To find the biaxial strain in the (001) plane that brings the density of states near the Fermi level of BaSrRu2O6 (Fm-3m) to 0.521 states/eV per atom (within 0.010 states/eV per atom), I ran a series of PBE calculations with Quantum ESPRESSO 7.5. You can't pick an arbitrary value here. Runs are possible only at -4.5, -3, -1.5 and 0 %.

I started at 0 %, which gives 0.493 states/eV per atom.

Since the opening run sat at an extreme of the available settings and fell short, there is only one direction left to go. The next choice is therefore −1.5 %, which gives 0.526 states/eV per atom.

That is within the tolerance, so the search stops here.

An interpolation between the runs puts exactly 0.521 states/eV per atom near −1.27 %.